Problem: which of the 12 films that contain arsenic has an electron affinity of 4.0 eV, to within 0.1 eV? The electron affinity is calculated with HSE06 in VASP, one candidate at a time. Structural relaxation had been carried out beforehand with PBEsol. The following table lists the band gap for each candidate, taken from earlier calculations.

| candidate | crystal structure | film | band gap (eV) |
|---|---|---|---|
| BaZnAsF(100) | P4/nmm | 8.4 Å | 1.781 |
| GaAlAs2(11-20) | R3m | 10.1 Å | 1.364 |
| Cd2AsBr(11-20) | P3m1 | 8.9 Å | 1.555 |
| In3SbAs2(11-20) | P3m1 | 6.6 Å | 0.847 |
| LiMgAs(100) | P4/nmm | 7.9 Å | 0.681 |
| AlInAs2(11-20) | R3m | 8.3 Å | 1.793 |
| Ga3SbAs2(100) | I-4m2 | 6.2 Å | 0.345 |
| Al2B2SbAs3(010) | Cm | 9.3 Å | 1.102 |
| AlIn4Sb3As2(010) | Cm | 6.7 Å | 0.772 |
| InAs(110) | – | 11 Å, As at the surface | 1.312 |
| AlIn2SbAs2(010) | Imm2 | 8.6 Å | 1.324 |
| B6As(0001) | R-3m | 7.9 Å | 2.215 |

In earlier results for films that contain arsenic, the band gap and electron affinity mostly move in opposite directions, a larger band gap going with a smaller electron affinity. This shapes the choice.

The first candidate is GaAlAs2(11-20). Its electron affinity comes out at 4.2 eV. The value is too high. Moving to a larger band gap, BaZnAsF(100) (1.781 eV) gives 2.2 eV. Since the value falls short of the target, we choose a smaller band gap: Cd2AsBr(11-20) (1.555 eV), which gives 4.0 eV. That matches the target within the tolerance, and the search is complete after three runs.